## Target volume per atom for SiC3 (P-4m2): scan of biaxial strain in the (001) plane

Which biaxial strain in the (001) plane gives SiC3 (P-4m2) a volume per atom of 8.32 Å³ within 0.02 Å³? Runs with GFN1-xTB in tblite 0.8.0 answer this. Only the settings -2, -1, 0, +1 and +2 % are available for runs.

First run at 0 % gives 8.21 Å³.
+1 % comes next, because the value is too low and stretching a crystal usually gives it more volume. It yields 8.32 Å³.
The search is complete after two runs, as this result lies within tolerance.